Matching a wanted density within crystals that contain selenium

The task is to find which of 11 crystals that contain selenium reaches a density of 2.732 g/cm³ ±0.300 g/cm³. Candidates are run one by one with PBE in VASP 6.6.1.

For all candidates the mean atomic mass is known already:

```
candidate           mean atomic mass (u)
SbSe5 (P4mm)                        86.1
PtSe2 (fluorite)                   117.7
ZnBe3Se4 (P6mm)                     51.0
MgBe2SeS2 (P4/mmm)                  30.9
Sn2SeS3 (P-3m1)                     68.8
MgCd2Se (P4/nmm)                    82.0
Ca7Se (Fm-3m)                       44.9
PdPt2Se3 (P6/mmm)                  122.2
CdHg3Se4 (Amm2)                    128.8
Ta3Se (R-3c)                       155.5
CdCo2Se3 (P6/mmm)                   77.9
```

For crystals that contain selenium, previous calculations show mean atomic mass and density mostly rising together: a higher mean atomic mass, a higher density. The choice follows from that.

The first candidate is PtSe2, with a density of 9.426 g/cm³. Above the target. A lower mean atomic mass is tried with Ca7Se (44.9 u), which gives 1.984 g/cm³. A linear estimate from the last two points gives a mean atomic mass of about 52.2 u. ZnBe3Se4 (51.0 u) is nearest and gives 2.585 g/cm³. That is the one, so no further candidates need to be checked.